Exercise: search 9 crystals that contain fluorine for a minimum direct gap of 8.465 eV. The tolerance is 0.200 eV. We calculate one candidate at a time with HSE03 in the unnamed code. Before these calculations, all structures had been relaxed with PBEsol. For all candidates, the mean atomic mass is known in advance. The values are as follows.

```
candidate   structure  mean atomic mass (u)
Ca2PbF6         P-3m1                 44.59
Mg3In2O5F2     I4/mmm                 35.05
YSc2F9           Cmmm                 29.15
Ba3In2O5F2     I4/mmm                 63.30
BaCa2F6         P-3m1                 36.83
Sc2BiF9          Cmmm                 39.16
Sc2InF9          Cmmm                 31.31
SrCa2F6         P-3m1                 31.31
In2Pb3O5F2     I4/mmm                 80.77
```

Among crystals that contain fluorine, a higher mean atomic mass mostly goes with a smaller minimum direct gap. This is known from earlier results. It helps us choose the next candidate.

The search begins with Ba3In2O5F2, which gives 4.184 eV. We are below the target. We therefore move to a lower mean atomic mass. The candidate BaCa2F6 has 36.83 u and gives 8.874 eV. We draw a straight line through the last two results. It reaches the target near a mean atomic mass of 39.14 u. The closest candidate left is Sc2BiF9 (39.16 u), which gives 6.057 eV. Step one is to fix the range. By the search rule and the results so far, the mean atomic mass of the wanted crystal lies between 36.83 u and 39.16 u. Step two is to compare the untried candidates with this range. No candidate falls within it. The closest result stays with BaCa2F6, at 8.874 eV.